We seek the biaxial strain in the (010) plane for which the calculated density of Cu2SiS3 (Cmc2_1) equals 4.001 g/cm³ within 0.005 g/cm³. All runs use PBEsol in VASP 6.6.1. Runs can be carried out at 0, +0.75, +1.5 and +2.25 %, and at no other setting.

We begin at 0 %, which yields 4.069 g/cm³.

The value so far is too high. Since stretching a crystal usually lowers its density, the next setting is +1.5 %, which gives 4.001 g/cm³. The result lies within the tolerance of the target value, and the search stops after two runs.